## Searching crystals of space group Cm for a wanted mean nearest-neighbour distance

This search covers 12 crystals of space group Cm. The goal is a mean nearest-neighbour distance of 2.5742 Å, within 0.0300 Å. Candidates are calculated one at a time with PET-MAD-S 1.6 in UPET. We already have the mean atomic mass of each candidate. The table shows these values.

| candidate | mean atomic mass (u) |
|---|---|
| Si5PbC6 | 35 |
| Si9GeC4 | 27 |
| Ta2NbWO6 | 73 |
| AlIn4As5 | 86 |
| SiGe4C7 | 34 |
| Si7Ge9 | 53 |
| AlGa6SbAs6 | 73 |
| Ge3Sn5C2 | 84 |
| Si2Sn | 58 |
| Al2GaInN4 | 37 |
| Al2GaN3 | 28 |
| Hf2Sn2SeS7 | 75 |

Earlier results for crystals of space group Cm show a trend. Those with a higher mean atomic mass mostly have a larger mean nearest-neighbour distance. We use this to choose the next candidate.

1. First comes Al2GaN3. The calculated mean nearest-neighbour distance is 1.8986 Å.
2. The last result is too low. We therefore try Hf2Sn2SeS7, whose mean atomic mass of 75 u is higher. This gives 2.5679 Å.

The tolerance is met. We have found the crystal we were looking for.